This study searches 14 crystals that contain indium for a cohesive energy of 3.42 eV/atom within 0.04 eV/atom. Each candidate is evaluated in turn with AFQMC as implemented in the unnamed plane-wave code. The calculations employ structures relaxed in advance with r2SCAN. Each candidate is listed below together with its mean atomic mass, which is known beforehand.

| candidate | mean atomic mass (u) |
|---|---|
| AlInBAs3 (Cm) | 63 |
| InPSe2S2 (C2) | 61 |
| AlInAsP (P3m1) | 62 |
| MgInAsSe (R3m) | 73 |
| Al3InP4 (Amm2) | 40 |
| LiInTe2 (P3m1) | 94 |
| Al3InP4 (Pmm2) | 40 |
| InAlN2 (P-4m2) | 42 |
| InP (zinc blende) | 73 |
| InTlTeS4 (I-4) | 82 |
| Al3InAs4 (Amm2) | 62 |
| Al2In2SbAs3 (Amm2) | 79 |
| In2AsP (P-4m2) | 84 |
| AlInBP3 (Cm) | 41 |

Previous results for crystals that contain indium reveal an inverse correlation: those with a higher mean atomic mass mostly exhibit a lower cohesive energy. This informs the order of evaluation. The first candidate, AlInBP3, gives a cohesive energy of 4.14 eV/atom. The result is above the target, so AlInBAs3, with a higher mean atomic mass of 63 u, is calculated next and gives 3.72 eV/atom. From a linear estimate through the last two points, the target should lie at a mean atomic mass of approximately 79 u. We therefore calculate Al2In2SbAs3 (79 u), the nearest remaining candidate, obtaining 3.38 eV/atom. As this matches the target within the tolerance, the crystal sought has been found and the search terminates.